**Adjusting the density of Ta (P4_2/mnm) by strain along [001] under uniaxial stress**

The strain along [001] under uniaxial stress is varied until the density of Ta (P4_2/mnm) equals 16.31 g/cm³ to within 0.01 g/cm³. Each run is a calculation with spline MEAM in LAMMPS. The set of admissible settings is restricted to -3, -2, -1 and 0 %.

Starting at -1 %, the value obtained is 16.27 g/cm³. At this stage the result is too low. It is known that stretching a crystal usually lowers its density. The search therefore moves to -2 %, where the calculated value is 16.31 g/cm³. As this lies within the tolerance, the search terminates here.